Screening films that contain silicon by surface energy

To find a crystal with a surface energy of 2.41 J/m², within 0.06 J/m², among 11 films that contain silicon, we calculate the surface energy of the candidates one by one, with PBE in GPAW 26.7.0. The following table lists the mean nearest-neighbour distance for each candidate, taken from earlier calculations.

\begin{tabular}{lrrr}
\hline
candidate & crystal structure & film & mean nearest-neighbour distance (Å) \\
\hline
Si3GeC2(100) & Imm2 & 8.1 Å & 1.96 \\
NiSi2(111) & fluorite & 6.3 Å & 2.33 \\
GeSiC2(110) & P4/mmm & 4.2 Å & 2.04 \\
Si2Ge2SnC(010) & Cm & 7.4 Å & 2.10 \\
Ta2Si(101) & I4/mcm & 5.9 Å & 2.58 \\
CoMoSi(110) & half-Heusler & 9.8 Å & 2.34 \\
CoSi2(11-20) & CdI2 type & 7.0 Å & 2.27 \\
SiGeC(010) & C2/m & 3.4 Å & 1.84 \\
CoNiSi4(11-20) & R-3m & 3.8 Å & 2.30 \\
TiVSi3Ge(100) & C2 & 6.3 Å & 2.52 \\
HfSi(001) & Pnma & 10.5 Å & 2.57 \\
\hline
\end{tabular}

In earlier results for films that contain silicon, the mean nearest-neighbour distance and the surface energy mostly rise together: a larger mean nearest-neighbour distance tends to come with a higher surface energy. This informs which candidate we take. The first candidate is SiGeC(010), and its surface energy comes out as 0.88 J/m². We are below the target, so we move to a larger mean nearest-neighbour distance and take NiSi2(111) (2.33 Å). The result is 1.03 J/m². Too low. The next candidate, Ta2Si(101), has a larger mean nearest-neighbour distance of 2.58 Å and gives 2.58 J/m². Treating the last two results as lying on a straight line, we expect the target near a mean nearest-neighbour distance of 2.55 Å. We take HfSi(001), whose mean nearest-neighbour distance of 2.57 Å is closest, and get 2.31 J/m². After four runs, the search ends without a match. Going by the results so far and the rule we used to guide the search, the crystal we want should have a mean nearest-neighbour distance between 2.57 Å and 2.58 Å. None of the untried candidates lies in that interval. The closest result was that of HfSi(001), at 2.31 J/m².